Exercise: adjusting the strain along [010] under uniaxial stress to set the density of Pt2Ir2WMo3 (Pmm2)

Using VASP with PBEsol, we search for the strain along [010] under uniaxial stress at which the density of Pt2Ir2WMo3 (Pmm2) equals 17.34 g/cm³ within 0.02 g/cm³. The runs are restricted to 0, +1.2, +2.4 and +3.6 %, and no other settings can be used.

Starting at 0 %, we obtain 17.56 g/cm³. Our value is too high. It is known that stretching a crystal usually lowers its density, so the search continues with +2.4 %. This gives 17.34 g/cm³. As this falls within the tolerance, we stop the search, having made two runs in total.